# Setting the biaxial strain in the (0001) plane to reach a chosen minimum direct gap in Al8Sb3AsP4 (R3m)

This section looks at the minimum direct gap of Al8Sb3AsP4 (R3m). We look for the biaxial strain in the (0001) plane where it equals 0.41 eV, within 0.04 eV. All runs use mBJ in VASP. The relaxation of the structures was done beforehand, with PBEsol. The runs are limited to -4.5, -3, -1.5 and 0 %.

We start at 0 %. The result is 1.22 eV. The search started at one end of the range, and the result was too high. That leaves only the settings on one side. I chose -3 % for the next run. The result was 0.74 eV. The last two runs give a linear estimate of about -5.1 %. The nearest available setting is -4.5 %. It gives 0.39 eV. This is within the tolerance, and the search is finished.